**Finding the biaxial strain in the (100) plane that gives B3As2P (Imm2) a chosen volume per atom**

Calculations with rev-vdW-DF2 in CP2K are used to find at which biaxial strain in the (100) plane the volume per atom of B3As2P (Imm2) equals 13.565 Å³, within 0.030 Å³. Calculations are available only at 0, +0.8, +1.6 and +2.4 %.

Starting at +2.4 %, the result is 13.769 Å³. The value found up to this point is too high. Stretching a crystal usually gives it more volume, so the search moves to +0.8 %, where the result is 13.386 Å³. The last two runs, joined by a straight line, point to about +1.55 %. The nearest setting on offer is +1.6 %. It gives 13.576 Å³. The target is reached within the tolerance, and the search finishes here.